The aim is to find the pressure that brings the density of TaNbO4 (Cmmm) to 8.10 g/cm³, to within 0.01 g/cm³. Each run is a calculation with PBEsol in VASP. Calculations are available only at 0, 3, 6 and 9 GPa.

The calculation at 6 GPa, the first in the series, gives 8.19 g/cm³. The value found up to this point is too high. Pressure raises the density, so the search moves to 0 GPa, where the result is 8.01 g/cm³. The last two runs, joined by a straight line, point to about 3.0 GPa. The nearest setting on offer is 3 GPa. It gives 8.10 g/cm³. The result is within the tolerance, and with that the search is complete after three runs.